The aim was to find the biaxial strain in the (001) plane at which the mean nearest-neighbour distance of Bi2S2O (P4/nmm) reached 2.5135 Å, within 0.0007 Å. This was answered with rev-vdW-DF2 calculations in VASP. Only the settings -2.25, -1.5, -0.75 and 0 % were available for the runs.

The first run, at -2.25 %, gave 2.5040 Å. The value so far was too low. Since stretching a crystal usually moves its atoms apart, the next run used -0.75 %, which gave 2.5134 Å. That met the target of 2.5135 Å within the tolerance, so the search stopped.